### Finding the pressure that gives TaNbC2 (P-3m1) a chosen lattice parameter a

We want the lattice parameter a of TaNbC2 (P-3m1) at 3.6252 Å, within 0.0030 Å. Calculations with MACE-MPA-0 in MACE tell us which pressure achieves this. The answer has to come from a fixed set of settings, because runs are possible only at 0, 4, 8, 12 and 16 GPa.

We begin at 0 GPa, which gives 3.6829 Å.

The last value is too high, and pressure usually shortens the lattice parameters. So we step to 4 GPa, where the calculation returns 3.6675 Å.

The last two runs, joined by a straight line, put the target at about 15.0 GPa. We take 16 GPa as the nearest setting and find 3.6251 Å.

That value lies close enough to the target, 3.6252 Å, and we stop after three runs.

The following table gathers each of these runs in the sequence we performed them.

```
pressure (GPa)   a (Å)
0               3.6829
4               3.6675
16              3.6251
```